For LaAlO3 (R-3c), the shear strain between [0001] and [11-20] giving a minimum direct gap of 3.52 eV within 0.02 eV is located by calculations with PBEsol in Quantum ESPRESSO. Runs can be performed at 0, +1.5, +3 and +4.5 %, and at no other setting.

The search starts at 0 %, with a result of 3.99 eV. The first run used the extreme setting at one end of the available range, and its value was already too high. Only settings on one side of it could therefore bring the value down, and the next run used +3 %, which gave 3.60 eV. The last step went in the right direction but not far enough. The next run, further on at +4.5 %, gives 3.51 eV. The deviation from the target is within the tolerance. The search therefore ends.